Target: a band gap of 1.8 eV, within 0.1 eV, among 9 crystals of space group Pm. Each candidate is calculated separately with PBE in Quantum ESPRESSO. Before these calculations, the structures had been relaxed with r2SCAN.

The candidates, with their mean atomic mass, which is known already:

```
candidate     mean atomic mass (u)
Si7GeSn12                    84.69
Nb3WC2N2                     64.32
Si2Ge3Pb2C                   87.56
Mg4Cd4Te5Se3                 88.86
Cs2Y2S3O                     69.48
HfTi3O8                      37.51
SiGeSn3                      91.37
Zn4Cd4Te5Se3                 99.13
K2Y2S3O                      46.02
```

The choice leans on earlier results for crystals of space group Pm, where a higher mean atomic mass has mostly meant a smaller band gap.

First candidate: Si7GeSn12. Its band gap comes out at 0.0 eV. That's too low, so next is a crystal with a lower mean atomic mass: K2Y2S3O, at 46.02 u. It gives 2.3 eV. The result is above the target, so the next candidate should have a higher mean atomic mass. Nb3WC2N2 has 64.32 u and comes out at 0.0 eV. Nothing found after three runs. The goal was 1.8 eV, and the results point to a mean atomic mass somewhere between 46.02 u and 64.32 u. No candidate left to try sits in that range. The nearest value came from K2Y2S3O, with 2.3 eV.